The task: find among 10 single layers one whose effective hole mass is 0.282 mₑ, within 0.040 mₑ. I worked through the candidates one at a time with PBE in GPAW.

Earlier calculations already give the minimum direct gap of each candidate, and I have collected them in the table below.

```
candidate   minimum direct gap (eV)
ZrHf2TiS8                      0.71
HfSe2                          1.49
Sn3Se4S2                       0.87
PbI2                           2.84
ScGeSbTe4                      0.74
YInTe2Cl2                      1.89
LiBiBr4                        2.68
ZrSn2Se3S3                     0.91
ZrHf3S8                        1.24
Mo2TeS3                        1.45
```

Earlier results offer a useful hint for single layers. Those with a larger minimum direct gap mostly also have a larger effective hole mass, so I chose with that in mind.

I started with ZrHf2TiS8, which gives 0.234 mₑ.

The value is too low, so the next candidate has a larger minimum direct gap: ScGeSbTe4, at 0.74 eV, giving 0.285 mₑ.

That value is what I was looking for, so the search ends with this crystal.